The isotropic strain is sought at which TeS2 (CdI2 type) has a volume per atom of 25.3 Å³, within 0.2 Å³, using calculations with PBE+D3(BJ) in the unnamed plane-wave code. Calculations are available only at -2.68, -0.61, 0, +0.84 and +2.15 %.

The initial run at 0 % yields 23.7 Å³. The value so far is too low. Since a stretched lattice has more volume per atom, the next setting is +0.84 %, which gives 24.3 Å³. A straight line through the last two runs reaches the target at about +2.24 %. The nearest available setting, +2.15 %, gives 25.2 Å³. This is close enough to the target, and three runs suffice.